To find which of 10 crystals with the zinc-blende structure reaches a Fermi velocity of 4.864 ×10⁵ m/s within 0.100 ×10⁵ m/s, the Fermi velocity is calculated for one candidate after another with LDA in GPAW.

The mean nearest-neighbour distance of each candidate is known from previous calculations:

| candidate | mean nearest-neighbour distance (Å) |
|---|---|
| PtGe | 2.3818 |
| TaC | 2.0588 |
| MoC | 1.9947 |
| MoN | 1.9749 |
| InGe | 2.6114 |
| CuS | 2.2004 |
| InSi | 2.5718 |
| ZrN | 2.1109 |
| WN | 1.9838 |
| ZnN | 1.9244 |

Earlier results for crystals with the zinc-blende structure show that those with a larger mean nearest-neighbour distance mostly have a higher Fermi velocity. This guides the choice.

The search starts with CuS, which gives 5.329 ×10⁵ m/s. This is too high, so the next candidate has a smaller mean nearest-neighbour distance: ZrN, with 2.1109 Å. It gives 6.694 ×10⁵ m/s. The result for ZrN moved away from the target, against the rule of thumb. Mean nearest-neighbour distance alone does not decide the outcome. The search continues. Since the value is above the target, a candidate with a smaller mean nearest-neighbour distance follows: ZnN, at 1.9244 Å. Result: 4.830 ×10⁵ m/s. This is the crystal that was looked for, after three runs.